Finding the share of Ni replaced by Fe at which Ni (fcc) reached the volume per atom we wanted

The question was at which share of Ni replaced by Fe the volume per atom of Ni (fcc) would reach 11.11 Å³, within 0.03 Å³, and we answered it with EAM calculations in LAMMPS. Only the settings 0, 25, 50 and 75 % are admissible for the calculations.

To begin with we ran at 0 %, and the result was 10.90 Å³.

That first run, at the outermost setting, gave a value that was too low. Nothing lay past it, so we went the other way to 25 %, and the result was 11.10 Å³.

That was within the tolerance, so we stopped there.